The question here is at which shear strain between [1-100] and [11-20] the minimum direct gap of ZnS (wurtzite) reaches 2.06 eV, within 0.01 eV. We answer it with PBEsol calculations in GPAW. The available settings are 0, +1.2, +2.4 and +3.6 %, and no others can be run.

Starting at 0 %, we get 2.16 eV. The first run already used the setting at one end of the range, and the result came out too high. That leaves only the settings on one side, so the next run uses +1.2 %, which gives 2.13 eV. From a straight line through the last two points, the target should be at roughly +4.0 %. At +3.6 %, the nearest setting, we get 2.07 eV. This is close enough to the target of 2.06 eV, which ends the search after three runs.